Finding the pressure that gives GaInN2 (R-3m) a target minimum optical phonon frequency

Using MACE-MPA-0 in MACE 0.3.16, we looked for the pressure at which the minimum optical phonon frequency of GaInN2 (R-3m) equals 120.4 cm⁻¹ to within 2.0 cm⁻¹. The calculations can only be carried out at 0, 4, 8 and 16 GPa, so the answer has to come from among these settings.

At 0 GPa, the first calculation yields 101.4 cm⁻¹. Since the extreme setting we began with gave a value that was too low, the search could only proceed in one direction. Running 8 GPa next gave 121.6 cm⁻¹. This meets the tolerance, and the search is finished.